Search over strain along [11-20] under uniaxial stress for a wanted volume per atom of Bi2TeSe2 (R-3m)

At which strain along [11-20] under uniaxial stress would the volume per atom of Bi2TeSe2 (R-3m) come to 29.763 Å³, within 0.020 Å³? This was determined by PBE+D3(BJ) calculations in GPAW. The workflow allowed runs at -0.8, 0, +0.8 and +1.6 % and at no other settings.

A first calculation was made at 0 %. The result was 29.809 Å³.

Because stretching a crystal usually gives it more volume, a result that was too high indicated which side to search next. The workflow ran -0.8 % and obtained 29.726 Å³.

No available setting met the tolerance. Settings -0.8 % and 0 % were neighbours whose results bracketed the target of 29.763 Å³, yet both fell outside the tolerance. The closest result, 29.726 Å³, came from -0.8 %. Linear interpolation between them placed the target at about -0.44 %.